## Finding the biaxial strain in the (001) plane that gives ZrHf3C2N2 (C2/m) the wanted in-plane stress

Goal: the biaxial strain in the (001) plane that brings the in-plane stress of ZrHf3C2N2 (C2/m) to -15.188 GPa, within 1.000 GPa. Each run is a calculation with PBE in VASP 6.6.1. The calculations can be set up at -2.4, -1.2, +1.2 and +2.4 %, and at no other settings.

The first run, at +2.4 %, gives 11.884 GPa. The value so far is too high. Since more stretching needs more tensile stress, the next run moves to -1.2 %, which gives -6.984 GPa.

Linearly, the last two runs point to about -2.8 %. The run at -2.4 %, as close as the settings allow, gives -14.697 GPa. The result is within the tolerance, so no further runs are needed. The search took three runs in total.